### Screening crystals of space group R3 by minimum direct gap

Using VASP at the HSE06 level, we looked for a crystal among 11 crystals of space group R3 whose minimum direct gap is 4.805 eV, within 0.100 eV, one calculation at a time. Before the calculations, the structures were relaxed using PBEsol. The table lists the known mean atomic mass of every candidate.

| candidate | mean atomic mass (u) |
|---|---|
| Mg2TiSnO6 | 31.1 |
| Ce2SnPbO6 | 70.2 |
| MgTiBi2S6 | 68.2 |
| AlIn3O6 | 46.7 |
| ScAlIn2O6 | 39.8 |
| YAl3O6 | 26.6 |
| LiTa2HO6 | 46.6 |
| Cd2GePbO6 | 60.1 |
| Na2HfMoO6 | 41.6 |
| Zn2GeSnO6 | 41.8 |
| TiZn2SnO6 | 39.3 |

Among earlier results for crystals of space group R3, those with a higher mean atomic mass mostly have a smaller minimum direct gap, which guides the choice here.

1. We began with Zn2GeSnO6, which gives 3.235 eV.
2. That is too low, so next is a crystal with a lower mean atomic mass: Mg2TiSnO6, at 31.1 u. It gives 4.867 eV.

So this is the one, and the search is complete after two runs.